**A crystal with a target effective electron mass from a set of crystals that contain yttrium**

Target: an effective electron mass of 0.47 mₑ, within 0.05 mₑ, among 13 crystals that contain yttrium. Each candidate is calculated in turn with PBEsol in the unnamed plane-wave code.

From earlier calculations, the candidates have the following band gaps.

| candidate | structure | band gap (eV) |
|---|---|---|
| Y2Si2Se7 | C2/m | 0.325 |
| La2YScO6 | P2_1/c | 4.147 |
| RbYSeO | Pmm2 | 0.765 |
| LuYF6 | P2/m | 6.938 |
| Y2AlGaO6 | R3 | 4.957 |
| YCdBrO2 | P2_1/m | 2.338 |
| La4Y2O9 | R3 | 3.930 |
| Y2CdS4 | spinel | 0.975 |
| YScAl2O6 | P2_1/c | 3.265 |
| Y3In2N5 | Immm | 0.887 |
| LuYO2F2 | R3m | 5.075 |
| Y2O3 | P-3m1 | 4.134 |
| Y2BiSb3Br2O8 | I4mm | 0.670 |

Earlier results for crystals that contain yttrium show that those with a larger band gap mostly have a larger effective electron mass, which guides the choice. First, LuYF6 is calculated: 0.54 mₑ. This is too high, so a crystal with a smaller band gap is next: LuYO2F2, at 5.075 eV. It gives 1.37 mₑ. LuYO2F2 takes the result further from the target, contrary to expectation from its band gap. Other factors matter, and the search continues. Since the value exceeds the target, Y3In2N5 follows, with a smaller band gap (0.887 eV) and a result of 0.14 mₑ. The last two results, joined by a straight line, point to a band gap of about 2.011 eV. The nearest candidate left is YCdBrO2 (2.338 eV), which gives 0.40 mₑ. By a straight line through the two latest results, the target lies near a band gap of 2.729 eV. YScAl2O6, at 3.265 eV, is nearest and gives 0.47 mₑ. The result meets the target of 0.47 mₑ within tolerance, and the search ends with this crystal after five runs.